This entry determines the strain along [110] under uniaxial stress at which MgSiP2 (I-42d) attains a volume per atom of 21.00 Å³, within a tolerance of 0.02 Å³. The calculations use PET-OMat-S and were run in UPET 0.3.1. Only the settings -4.5, -3, -1.5 and 0 % are accessible to calculation.

A first calculation at -1.5 % yields 21.11 Å³. The value obtained so far is too high. Since stretching a crystal usually gives it more volume, the next run is made at -4.5 %, which gives 20.87 Å³. A straight line through the last two runs reaches the target at about -2.9 %. The nearest available setting is -3 %, which gives 21.00 Å³. It agrees with the target of 21.00 Å³ within the tolerance, which concludes the search.